### Elastic constant C11 across crystals of space group R3m that contain phosphorus and choice of a crystal with the wanted value

Calculations with SevenNet-l3i5 (SevenNet 0.13.0) were run on one candidate after the other to find which of 12 crystals of space group R3m that contain phosphorus has an elastic constant C11 of 137 GPa, with a tolerance of 3 GPa.

Listed below is the formation energy for each candidate, as known from earlier calculations.

| candidate | formation energy (eV/atom) |
|---|---|
| Al5SbAs3P | -0.436 |
| In2SbP | -0.135 |
| In5As2P3 | -0.228 |
| GaIn3Sb2P2 | -0.108 |
| GaB3Sb2P2 | 0.077 |
| Al4AsP3 | -0.608 |
| AlIn3Bi2P2 | -0.034 |
| Al2GaIn2P5 | -0.410 |
| Al2Ga3AsP4 | -0.492 |
| Ga6InSb5P2 | -0.144 |
| In4SbAs2P | -0.181 |
| Al5AsP4 | -0.615 |

Among crystals of space group R3m that contain phosphorus, a higher formation energy has mostly gone with a lower elastic constant C11 in earlier results, and the choice of candidates follows this trend.

The first candidate is In2SbP, with a calculated elastic constant C11 of 68 GPa. Since the value falls short, a candidate with a lower formation energy comes next. That is Al2Ga3AsP4 (-0.492 eV/atom), which gives 135 GPa. This matches 137 GPa within the tolerance, and the search ends with this crystal.